## A search over crystals that contain lithium for a chosen value of band gap

Among 13 crystals that contain lithium, we look for one with a band gap of 1.78 eV, within 0.20 eV. The band gap is calculated with PBE+D3(BJ) in GPAW for one candidate after another. Before these calculations, the structures were relaxed with a different method, PBEsol.

We start from the mean atomic mass of the candidates, known in advance and given in the following table.

| candidate | mean atomic mass (u) |
|---|---|
| NaLi7F8 (Fm-3m) | 13.97 |
| LiBiO3 (R-3c) | 52.78 |
| LiCu4As2P (P4/mmm) | 55.24 |
| LiGa2CuS4 (I-4) | 42.27 |
| LiAgSb2F12 (R-3m) | 36.64 |
| LiInS2 (Pmmm) | 46.47 |
| Li4Zn4As3P (P-43m) | 45.42 |
| Li2S (antifluorite) | 15.31 |
| LiI (NiAs type) | 66.92 |
| Li2AgSn2 (I4_1/amd) | 71.83 |
| LiGaTe2 (R3m) | 82.97 |
| Li4SeS (P4/mmm) | 23.13 |
| LiI (wurtzite) | 66.92 |

We let earlier results for crystals that contain lithium guide the choice. In those, a higher mean atomic mass mostly came with a smaller band gap.

The first candidate is LiInS2, and its band gap comes out as 0.25 eV.

The result is below the target. We therefore try LiAgSb2F12, with a lower mean atomic mass of 36.64 u, and obtain 1.83 eV.

This is the crystal we were looking for, and the search ends here after two runs.